## Target minimum direct gap within crystals of space group I-42d

The question is which of 10 crystals of space group I-42d reaches a minimum direct gap of 1.44 eV, within 0.07 eV. Candidates are calculated one after another using LDA in GPAW 26.7.0. Relaxation was done separately, with PBE, ahead of these calculations.

The table gives the mean atomic mass of each candidate, known in advance.

```
candidate  mean atomic mass (u)
Si2GeN4                   26.40
AlCuSe2                   62.12
GeS2                      45.58
LiCuH2                    18.13
SnSe2                     92.22
CdBi2S4                   94.09
AlCuS2                    38.66
GeSe2                     76.86
SiSe2                     62.01
AlAgSe2                   73.20
```

In crystals of space group I-42d, mean atomic mass is a useful guide, since earlier results mostly pair a higher mean atomic mass with a smaller minimum direct gap.

The search begins with GeS2, whose minimum direct gap is 2.41 eV.

Since the value is too high, GeSe2 is tried next for its higher mean atomic mass of 76.86 u. It gives 1.50 eV.

That matches the target of 1.44 eV within the tolerance. Search done after two runs.